For NaRhO2 (R-3m), the biaxial strain in the (0001) plane is sought that gives an effective electron mass of 0.823 mₑ, with a tolerance of 0.008 mₑ. All runs use PBEsol in SIESTA 5.4.2. The available settings are limited to -3, -1.5, 0, +1.5 and +3 %, and each run uses one of these.

The first run is made at +1.5 % and gives 0.898 mₑ. The value exceeds the target, and one run does not show which way to go, so 0 % is tried next. It gives 0.843 mₑ. Not far enough yet. The next setting, -3 %, lies further in the same direction and returns 0.754 mₑ. With the target lying between the results at -3 % and 0 %, a run at -1.5 % follows, returning 0.801 mₑ. The search ends without a match. Settings -1.5 % and 0 % are adjacent, and their results bracket the target of 0.823 mₑ, yet both fall outside the tolerance. The closest is 0 %, giving 0.843 mₑ. Linear interpolation between them places the target at about -0.7 %.